An elastic constant C13 of 46.54 GPa is wanted, within 7.00 GPa. The candidates are 14 crystals of space group P4/mmm. Each is calculated in turn, with PET-OMAD-S in UPET.

For each candidate, volume per atom has already been calculated. The results are given in the table.

```
candidate    volume per atom (Å³)
Na2Mg3P2S                  18.817
NaLiSc2Te4                 25.487
Zn2Sn2TeSe3                23.453
Al2CoRu                    12.268
La6MgAl                    30.477
Ti2TaNbRu4                 14.849
ZnPdW6                     15.143
ScInN2                     11.914
TaRh2Ir                    14.338
Y6InPbC2                   22.985
ZnHgS2                     18.169
CuAu                       14.184
Cd2AsH                     17.800
Ba2VInO6                   13.501
```

Among crystals of space group P4/mmm, a larger volume per atom has mostly been found together with a lower elastic constant C13. The choice of candidates is guided by this.

For CuAu, taken first, an elastic constant C13 of 140.92 GPa is found. The result is too high. A larger volume per atom is therefore sought. Na2Mg3P2S is chosen (18.817 Å³), and it gives 23.25 GPa. From a straight line through the last two results, about 17.900 Å³ is expected for the volume per atom. Cd2AsH is nearest among those left, with 17.800 Å³. It gives 46.05 GPa. The crystal sought has therefore been found.